The band gap of Ge (diamond) should come to 1.5 eV, within 0.1 eV. I search over the thickness of a hydrogen-capped film with (001) faces, with LDA in SIESTA. I have no settings other than 4.3, 5.7, 7.1 and 8.5 Å to work with.

At 8.5 Å the result is 1.2 eV. Since the first run sat at an extreme setting and gave too low a value, only one direction is left to search. The next run used 7.1 Å. It gave 1.5 eV. This is close enough to 1.5 eV. The search ends after two runs.